# Search for the pressure that yields a specified volume per atom in TaPbTe3 (P6_3/mmc)

For TaPbTe3 (P6_3/mmc), the pressure is sought at which a volume per atom of 27.847 Å³ is obtained, with a tolerance of 0.070 Å³. All runs were carried out with PBEsol in VASP 6.6.1. The set of settings for which runs are possible is limited to 0, 1, 2 and 3 GPa.

Starting at 0 GPa, the calculation yields 28.899 Å³. It is known that pressure lowers the volume per atom. With the value so far too high, 1 GPa was therefore calculated next, giving 28.355 Å³. The last two runs define a straight line that meets the target near 1.9 GPa. The closest setting that can be used is 2 GPa, which gives 27.892 Å³. The target value, 27.847 Å³, is thus reached within the tolerance, and the search was stopped.